Solution: the biaxial strain in the (010) plane needed for a given in-plane stress of Ta2WCN2 (Pm)

We look for the biaxial strain in the (010) plane that brings the in-plane stress of Ta2WCN2 (Pm) to 15.310 GPa, allowing a deviation of 2.000 GPa. Each run uses PET-MAD-S 1.6 in UPET 0.3.1. Keep in mind that the crystal can be computed at -2.4, -1.2, +1.2 and +2.4 % only.

At -1.2 %, the first calculation gives -7.981 GPa.

The value so far is too low. Since more stretching needs more tensile stress, the next setting to try is +2.4 %, which gives 14.537 GPa. Since this value lies within the tolerance, no further run is needed.